### Identifying a crystal of suitable formation energy among crystals of four elements

To find a formation energy of -1.104 eV/atom within 0.050 eV/atom among 9 crystals of four elements, the candidates are calculated one by one with AM05 in SIESTA. Earlier calculations provide the mean nearest-neighbour distance for all candidates. These values are collected below.

```
candidate,structure,mean nearest-neighbour distance (Å)
LiAl2AgTe4,I-4,2.67
Y2Sc2InN5,R3m,2.32
Al2In6SbAs7,Amm2,2.57
Pd3RuSi2Ge2,Pm,2.46
Cd3Hg2Se3S2,R3m,2.60
CoPd3SiGe3,Pm,2.41
TiNbSiGe,Pmm2,2.61
BaSr2Ti3O9,P4/mmm,2.11
Ag2PdSnO4,I-4m2,2.14
```

Earlier results for crystals of four elements show that those with a larger mean nearest-neighbour distance mostly have a higher formation energy. This guides the choice of candidates. The first candidate is Al2In6SbAs7, with a formation energy of -0.237 eV/atom. Because the result is too high, CoPd3SiGe3 is calculated next. Its mean nearest-neighbour distance of 2.41 Å is smaller, and it yields -0.452 eV/atom. Too high a value calls for a smaller mean nearest-neighbour distance, so Y2Sc2InN5 (2.32 Å) follows. It gives -1.611 eV/atom. Taken together with the rule that guided the search, the results so far place the mean nearest-neighbour distance of the wanted crystal between 2.32 Å and 2.41 Å. None of the untried candidates has a mean nearest-neighbour distance in that interval, so the search ends here after three runs. The closest result was that of Y2Sc2InN5, at -1.611 eV/atom.